This search looked for a crystal among 10 crystals of space group I-42m that contain nitrogen with a lattice parameter a of 5.23 Å, within 0.03 Å. The lattice parameter a was computed one candidate at a time, with PET-OMat-S in UPET. The known mean atomic mass of the candidates is listed in the next table.

| candidate | mean atomic mass (u) |
|---|---|
| K2Li2HfTiN4 | 37.4 |
| Al2GaPN4 | 26.3 |
| HfZnGa2N4 | 54.9 |
| SrLi4Pb3N4 | 66.1 |
| Ga4As3N | 64.7 |
| Al2Ga2P3N | 37.5 |
| GaAl3N4 | 25.8 |
| ZnGa2SnN4 | 47.4 |
| AlFe6AsN2 | 46.5 |
| Al4Ga4P3N5 | 34.4 |

Among crystals of space group I-42m that contain nitrogen, a higher mean atomic mass had mostly come with a larger lattice parameter a in earlier results, so this trend was followed when picking candidates.

The search began with K2Li2HfTiN4. Its lattice parameter a came out as 5.19 Å. Because the result was too low, the search turned to a higher mean atomic mass. AlFe6AsN2, with a mean atomic mass of 46.5 u, gave 5.25 Å. Since this was close enough to 5.23 Å, this crystal was the one looked for and the search ended after two runs.